The search seeks, among 13 films with (010) faces, one with an ionisation energy of 7.224 eV to within 0.100 eV, calculating each candidate in turn with PBEsol in Quantum ESPRESSO. The band gap of each candidate, known from earlier calculations, is listed below.

| candidate | crystal structure | film | band gap (eV) |
|---|---|---|---|
| K3S2Cl3O7(010) | – | 8 Å, S at the surface | 3.399 |
| Li3Al2GaO6(010) | C2/m | 8.5 Å | 3.412 |
| Al2Ga3AsP4(010) | Cm | 5.8 Å | 0.321 |
| Hf3TiO8(010) | Immm | 10.1 Å | 2.233 |
| Zn5TeSeS3(010) | Imm2 | 7.9 Å | 1.495 |
| AlGaIn3P5(010) | Imm2 | 6.0 Å | 0.256 |
| GaInAsP(010) | Pm | 18.3 Å | 0.899 |
| NbGaO4(010) | Cmmm | 6.7 Å | 2.904 |
| In2CuAuO4(010) | C2/m | 6.6 Å | 0.230 |
| SiGeAs2O(010) | Cc | 6.3 Å | 0.868 |
| Sr2ZrHfN4(010) | C2/m | 8.3 Å | 0.392 |
| Al2In2AsN3(010) | Cm | 3.5 Å | 1.866 |
| AlBN2(010) | Pmc2_1 | 15.0 Å | 2.008 |

Earlier results for films with (010) faces show that those with a larger band gap mostly have a higher ionisation energy, which guides the choice of candidates.

The first candidate, Al2Ga3AsP4(010), gives an ionisation energy of 5.446 eV. Since the value is too low, Hf3TiO8(010) follows, with its larger band gap of 2.233 eV. The result is 7.248 eV. The search ends here, as this crystal fulfils the requirement.